The biaxial strain in the (001) plane that gives TiO2 (P4_2/mnm) a chosen strain normal to the plane

For TiO2 (P4_2/mnm), the strain normal to the plane depends on biaxial strain in the (001) plane. The aim is a value of 0.8 %, within 0.1 %. The calculations are done with Buckingham in LAMMPS. The settings at which a calculation may be performed are restricted to -1.5, -0.75, +0.75 and +1.5 %.

At −0.75 %, the first run yields 0.5 %. So far the result was too low. It is known that a crystal that is stretched in a plane usually gets thinner across it. That pointed to −1.5 % as the next setting. The run gave 1.0 %. Here the search stops without success. The results for −1.5 % and −0.75 % lie on either side of 0.8 %. No setting sits between these two. Neither result falls within the tolerance. Of the two, −1.5 % is closer, giving 1.0 %. A linear estimate places the target near −1.20 %.